Aim: find the biaxial strain in the (0001) plane at which AuBSe2 (P3m1) has a density of 8.641 g/cm³, within 0.030 g/cm³, using PBE+D3(BJ) in GPAW. Calculations can be done at -4.5, -3, -1.5 and 0 % and at no other settings.

At -3 %, the first run gives 8.398 g/cm³. Because stretching a crystal usually lowers its density, a value that is too low points to -4.5 % as the next setting. It gives 8.634 g/cm³. With this result inside the tolerance, the search is complete.